Here the task is to find, among 14 crystals that contain oxygen, a crystal with a band gap of 1.39 eV, within 0.10 eV. The band gap is calculated in GPAW 26.7.0 with LDA, candidate by candidate. The crystal structures had been relaxed beforehand with PBE.

The candidates and their known mean atomic masses are as follows.

```
candidate,structure,mean atomic mass (u)
ScTa2AlO8,Imm2,47
SnSiO4,I-4,35
ZrSiO4,P2,31
TaTlO4,Cmc2_1,75
NaBiO3,R-3,56
Ba2NbSnO6,P4/mmm,58
TaAlO4,I4_1/a,45
Ge2N2O,Cmc2_1,38
Si2GeO6,C2,25
TiO2,Pnma,27
LaLuSc2O6,R32,50
LaSc2BiO6,P3m1,53
LuGaO3,C2/m,59
LuNbO4,P-4m2,55
```

Earlier results for crystals that contain oxygen show that those with a higher mean atomic mass mostly have a smaller band gap. This relation guides the choice among the candidates.

The calculation for the first candidate, NaBiO3, yields 1.05 eV.

Since the value is too low, LaSc2BiO6 is chosen next for its lower mean atomic mass of 53 u. It yields 1.68 eV.

Since the value is too high, LuNbO4 is chosen next for its higher mean atomic mass of 55 u. It yields 1.34 eV.

The value matches 1.39 eV within the tolerance, so this is the crystal sought.